The aim is a mean nearest-neighbour distance of 2.600 Å for TiNbW2Si4 (Pmm2), within 0.002 Å. The strain along [010] under uniaxial stress required is searched for with PET-OMat-S in UPET. No settings other than -1, 0, +1 and +2 % were considered in the runs.

The search is started at -1 %, which gives 2.594 Å. So far the value is too low. +1 % is tried next, since stretching a crystal usually moves its atoms apart. It gives 2.611 Å. From the last two runs, a straight line suggests about -0.3 %. The closest setting available is 0 %, which yields 2.603 Å. No setting meets the target. The neighbouring settings -1 % and 0 % give results on either side of 2.600 Å, but neither lies within the tolerance. The closer of the two is 0 %, with 2.603 Å. Linear interpolation between them reaches the target at about -0.3 %.

All runs described above are listed below in the order in which they were made.

```
strain (%),mean nearest-neighbour distance (Å)
-1,2.594
1,2.611
0,2.603
```